Screening crystals that contain tellurium for a target density of states near the Fermi level

The search covers 12 crystals that contain tellurium for a density of states near the Fermi level of 0.41 states/eV per atom, within 0.02 states/eV per atom. Each candidate is run separately with WC in GPAW 26.7.0. The structures were relaxed beforehand with PBE, a different method.

The mean atomic mass of each candidate is already known:

```json
[
  {"candidate": "ZrTe (Pnma)", "mean atomic mass (u)": 109.41},
  {"candidate": "Cd5Te4Se (C2/m)", "mean atomic mass (u)": 115.14},
  {"candidate": "Zn2CrTe3 (Imm2)", "mean atomic mass (u)": 94.26},
  {"candidate": "Ti2TeS2 (I4_1md)", "mean atomic mass (u)": 57.49},
  {"candidate": "HgPb3Te2S2 (P4/mmm)", "mean atomic mass (u)": 142.69},
  {"candidate": "In2TeS (R-3m)", "mean atomic mass (u)": 97.32},
  {"candidate": "ZnCdTe2 (R-3m)", "mean atomic mass (u)": 108.25},
  {"candidate": "Ga2TeS (R-3m)", "mean atomic mass (u)": 74.78},
  {"candidate": "HfSiTe (P4/nmm)", "mean atomic mass (u)": 111.39},
  {"candidate": "Ga2TeS2 (I4/mmm)", "mean atomic mass (u)": 66.23},
  {"candidate": "CdSnTeSe (C2)", "mean atomic mass (u)": 109.42},
  {"candidate": "Fe2TeSe (P-6m2)", "mean atomic mass (u)": 79.57}
]
```

Since a higher mean atomic mass has mostly meant a lower density of states near the Fermi level for crystals that contain tellurium in earlier results, the next candidate is picked by its mean atomic mass.

Starting with CdSnTeSe, the calculated density of states near the Fermi level is 0.22 states/eV per atom. Since the result falls short of the target, the next candidate is chosen with a lower mean atomic mass. This is Zn2CrTe3, with a mean atomic mass of 94.26 u, and its calculation yields 0.42 states/eV per atom. This is the crystal that was wanted, and the search ends.